Using PBE in Quantum ESPRESSO 7.5, the density of states near the Fermi level is calculated for candidates from 9 films with (010) faces in turn until one lies within 0.03 states/eV per atom of 0.94 states/eV per atom. Earlier calculations give the mean nearest-neighbour distance for every candidate, as shown in the following table.

| candidate | crystal structure | film | mean nearest-neighbour distance (Å) |
|---|---|---|---|
| HfSi(010) | Pnma | 7.6 Å | 2.545 |
| TiIrO4(010) | Cmmm | 13.1 Å | 1.952 |
| NbW2Mo3(010) | Amm2 | 6.8 Å | 2.707 |
| RbRu2Ge2(010) | Fddd | 5.3 Å | 2.649 |
| PtSi(010) | Pnma | 5.5 Å | 2.395 |
| ZrNiSi2(010) | Pmn2_1 | 17.2 Å | 2.447 |
| HfMoP2(010) | Imm2 | 6.8 Å | 2.505 |
| TiNb2Mo(010) | – | 9 Å, Ti at the surface | 2.760 |
| TiNb2C3(010) | Immm | 6.7 Å | 2.147 |

To steer the search, the trend from earlier results for films with (010) faces is used. Where the mean nearest-neighbour distance is larger, the density of states near the Fermi level is mostly higher as well.

The first calculation, for HfMoP2(010), yields a density of states near the Fermi level of 0.67 states/eV per atom. To bring the value up, NbW2Mo3(010) is calculated next, with a larger mean nearest-neighbour distance of 2.707 Å. It yields 0.93 states/eV per atom. This is within the tolerance. The search ends after two runs with this crystal.